Using PBE in VASP, the mean nearest-neighbour distance is calculated for one candidate after another, in order to find which of 12 crystals of three elements reaches 2.18 Å within 0.05 Å.

The table below lists the mean atomic mass of each candidate, which is already known.

| candidate | mean atomic mass (u) |
|---|---|
| HfCo3B2 (P6/mmm) | 63 |
| HfCdO3 (R32) | 68 |
| Ag3Au3Sn2 (R3m) | 144 |
| Sn3Te2Se (P-3m1) | 115 |
| MnFe4Co3 (Cmm2) | 57 |
| MnPtAs (half-Heusler) | 108 |
| GaIn3Pt2 (P-4m2) | 134 |
| VTlO3 (R3m) | 61 |
| CsRbAu2 (Heusler) | 153 |
| CoNi2Cu3 (Pmmm) | 61 |
| CrCoB2 (Amm2) | 33 |
| TiInN2 (C2/m) | 48 |

The choice is guided by earlier results for crystals of three elements: where the mean atomic mass is higher, the mean nearest-neighbour distance is mostly larger as well.

The search begins with CoNi2Cu3. Its mean nearest-neighbour distance is calculated to be 2.49 Å.

The value is too high. Taking CrCoB2 next, whose mean atomic mass is 33 u and thus lower, gives 1.97 Å.

The last two results suggest, by a linear estimate, a mean atomic mass of about 44 u. TiInN2 is closest among those left, at 48 u. It yields 2.15 Å.

As this agrees with the target value of 2.18 Å within the tolerance, this crystal is the one sought.